The aim is to find, among 8 crystals of space group R3m, a crystal whose longitudinal speed of sound equals 5.194 km/s to within 0.100 km/s. Candidates are evaluated successively by PET-OMat-S calculations with UPET 0.3.1. Known values of mean atomic mass for the candidates are given below.

```
candidate   mean atomic mass (u)
Ag4Bi4Se7S                 115.8
CuPtSeO                     88.4
Al5B2N7                     18.2
Al2In3P5                    55.3
ZrTiVC2                     42.8
Hf2CoNiSi2                  88.5
ZrWSiN                      79.3
Nb4WCN4                     62.4
```

For crystals of space group R3m, prior data suggest that the mean atomic mass and the longitudinal speed of sound move in opposite directions: a higher mean atomic mass mostly coincides with a lower longitudinal speed of sound. This relation is used to guide the search. The search starts with Al5B2N7, which gives 10.376 km/s. This result is too high, so a crystal with a higher mean atomic mass is chosen next: Hf2CoNiSi2, with a mean atomic mass of 88.5 u. It gives 5.237 km/s. With this result, the desired crystal has been found after two runs in total.